The question was which of 10 crystals that contain germanium would give a density of 4.46 g/cm³, with a tolerance of 0.20 g/cm³. Candidates were calculated one after the other with r2SCAN in GPAW. For all candidates, the mean atomic mass was available in advance, as listed in the following table.

```
candidate	mean atomic mass (u)
Ni2Pt2SiGe3 (Pm)	94
Ge6SnC (P3m1)	71
SiGe5P8 (Pm)	46
Ge11C (P3m1)	68
NiRh2Ge3 (P-3m1)	80
MgGe2TeO6 (Fm-3m)	39
SiGe2 (Cmcm)	58
SiGe (I2_12_12_1)	50
TaGe2Sb (R3m)	112
Ga4GeSb2Te (Fmm2)	90
```

Among crystals that contain germanium, earlier results indicated that the density was mostly higher where the mean atomic mass was higher. The search was guided by this. TaGe2Sb was taken first, and its density came out at 8.96 g/cm³. Because the last result was too high, Ge11C, with a lower mean atomic mass of 68 u, was calculated next and gave 5.32 g/cm³. A linear estimate based on the last two results gave a mean atomic mass of about 58 u. SiGe2, with 58 u, came nearest of the candidates left and gave 4.38 g/cm³. This was the crystal we had been looking for, and the search ended there.